Finding the biaxial strain in the (0001) plane at which ZrHf2SeS5 (P3m1) reaches a given density

The problem is to find the biaxial strain in the (0001) plane at which the density of ZrHf2SeS5 (P3m1) reaches 5.89 g/cm³, within 0.01 g/cm³. Calculations with PBE+D3(BJ) in GPAW are used to answer it. The admissible settings for a run are -1.5, -0.75, 0, +0.75 and +1.5 %. No other values can be treated.

Starting at 0 %, we obtain 5.74 g/cm³. Because stretching a crystal usually lowers its density, a result that is too low tells us on which side of the current setting to look. The next run uses -1.5 % and yields 5.89 g/cm³. The result is within the tolerance, so the target of 5.89 g/cm³ is met and no further runs are needed.